**Finding the biaxial strain in the (001) plane that gives Sn (I4_1/amd) the wanted volume per atom**

Here we search for the biaxial strain in the (001) plane at which the volume per atom of Sn (I4_1/amd) equals 27.24 Å³ to within 0.08 Å³, using PBEsol in VASP 6.6.1. Calculations are only available at the following settings: -2, -1, 0, +1 and +2 %.

To begin with, we calculate at 0 % and get 26.86 Å³. The value so far is too low. Since stretching a crystal usually gives it more volume, the next setting to try is +1 %, which gave 27.22 Å³. That is inside the tolerance for a target of 27.24 Å³, so we stop after two runs.